**The density of HfSe3 (P2_1/m) as a function of share of Hf replaced by Zr**

Calculations with r2SCAN+rVV10, run in the unnamed code, were set up to find the share of Hf replaced by Zr at which the density of HfSe3 (P2_1/m) reached 7.336 g/cm³, give or take 0.080 g/cm³. Only a fixed set of settings was available for the simulations: 0, 25, 50, 75 and 100 %.

Starting at 50 %, the calculation returned 6.473 g/cm³. Too low, and with only one point the direction was unknown. A second run at 25 % gave 6.888 g/cm³. That step went the right way but not far enough, so the next run was at 0 %, further on. It gave 7.301 g/cm³. That was close enough to 7.336 g/cm³, and the search ended after three runs.

For reference, the runs appear below in the sequence in which they were performed.

| share replaced (%) | density (g/cm³) |
|---|---|
| 50 | 6.473 |
| 25 | 6.888 |
| 0 | 7.301 |